Search among crystals with the cubic perovskite structure for a specified Debye temperature

Among 14 crystals with the cubic perovskite structure, a crystal with a Debye temperature of 569 K (tolerance 20 K) is sought. Candidates are calculated one after the other with MACE-MPA-0 using MACE 0.3.16. For each candidate, the mean atomic mass is available in advance, as shown below.

| candidate | mean atomic mass (u) |
|---|---|
| CaNbO3 | 36 |
| LaAlO3 | 43 |
| SrSnO3 | 51 |
| SrSiO3 | 33 |
| BaSnO3 | 61 |
| HfPbO3 | 87 |
| CdPbO3 | 74 |
| MgTiO3 | 24 |
| PbZrO3 | 69 |
| AlBiO3 | 57 |
| SnPbO3 | 75 |
| CaSnO3 | 41 |
| BaHfS3 | 82 |
| BaTaO3 | 73 |

For crystals with the cubic perovskite structure, a lower Debye temperature has mostly been found together with a higher mean atomic mass in earlier results, and candidates are chosen on this basis.

The first crystal calculated is MgTiO3, with a Debye temperature of 680 K. The value exceeds the target. Next, CaSnO3 is chosen for its higher mean atomic mass (41 u), and 562 K is obtained. The crystal looked for is thus identified, its result matching the target of 569 K.